### Which of the arsenic-doped crystals reaches a target substitution energy

Among 13 arsenic-doped crystals, we look for one with a substitution energy of 2.855 eV, within 0.200 eV, calculating each candidate separately with HSE06 in the unnamed code.

The table lists the distance to the site's neighbours of each candidate, taken from earlier calculations.

| candidate | crystal structure | defect | mean distance to neighbours (Å) |
|---|---|---|---|
| Ti6SiGe2 | P-62m | As-doped, cell of 54 atoms | 2.5755 |
| LaAlO3 | R-3c | As-doped, cell of 40 atoms | 2.0667 |
| In2O3 | R-3c | As-doped, cell of 30 atoms | 2.1681 |
| Si4GeC2 | R3m | As-doped, cell of 42 atoms | 2.3105 |
| MgCd5S6 | P3m1 | As-doped, cell of 36 atoms | 2.6033 |
| Nb2WSi3C6 | P3m1 | As-doped, cell of 48 atoms | 2.2250 |
| Hf3Si2 | P4/mbm | As-doped, cell of 30 atoms | 2.7643 |
| NbN | WC type | As-doped, cell of 36 atoms | 2.3584 |
| NbAl3 | I4/mmm | As-doped, cell of 36 atoms | 2.8238 |
| TaAl3 | I4/mmm | As-doped, cell of 36 atoms | 2.8373 |
| MgTe | R3m | As-doped, cell of 42 atoms | 2.6949 |
| Sn3PbTe4 | Cmmm | As-doped, cell of 32 atoms | 2.9715 |
| Bi | R-3m | As-doped, cell of 32 atoms | 3.2137 |

Among arsenic-doped crystals, a larger distance to the site's neighbours mostly goes with a lower substitution energy, according to earlier results. The search uses this to choose the next candidate.

We start with As-doped Hf3Si2, which gives -0.479 eV.

The value falls short of the target, so the next choice is As-doped Si4GeC2, whose distance to the site's neighbours is smaller at 2.3105 Å. Its result is 0.040 eV.

To bring the value up, the search moves to a smaller distance to the site's neighbours. With 2.0667 Å, As-doped LaAlO3 is chosen, and it gives 7.917 eV.

A linear estimate from the last two results places the target near a distance to the site's neighbours of 2.2234 Å. The closest remaining candidate is As-doped Nb2WSi3C6 (2.2250 Å), which yields 2.056 eV.

Next comes As-doped In2O3, whose distance to the site's neighbours of 2.1681 Å is closest to the linear estimate of 2.2034 Å. Its result is 2.811 eV.

The result is close enough to 2.855 eV, so this crystal is the one the search was looking for.